Which of the crystals of space group Pm-3m has the required volume per atom

The aim is to find, among 12 crystals of space group Pm-3m, one with a volume per atom of 18.99 Å³ to within 0.70 Å³. Each candidate was calculated in turn with PET-MAD-S 1.6 in UPET 0.3.1. Known values of the mean atomic mass for the candidates are as follows.

<table>
<tr><th>candidate</th><th>mean atomic mass (u)</th></tr>
<tr><td>SrB6</td><td>22</td></tr>
<tr><td>Pb4Te3Se</td><td>161</td></tr>
<tr><td>Ti3AlSi</td><td>40</td></tr>
<tr><td>In4SeS3</td><td>79</td></tr>
<tr><td>YSc3N</td><td>48</td></tr>
<tr><td>Ti4C3N</td><td>30</td></tr>
<tr><td>MgCd3O4</td><td>53</td></tr>
<tr><td>Hf3CdN4</td><td>88</td></tr>
<tr><td>Sc3PbC</td><td>71</td></tr>
<tr><td>Zr4C3N</td><td>52</td></tr>
<tr><td>La3PbC</td><td>127</td></tr>
<tr><td>La3TlC</td><td>127</td></tr>
</table>

The choice is guided by earlier results for crystals of space group Pm-3m: in these, a higher mean atomic mass usually comes with a larger volume per atom.

Starting with YSc3N, we obtain 19.85 Å³.

Too high. A lower mean atomic mass should help, so Ti3AlSi (40 u) comes next, giving 19.32 Å³.

So this is the one, and the search is complete after two runs.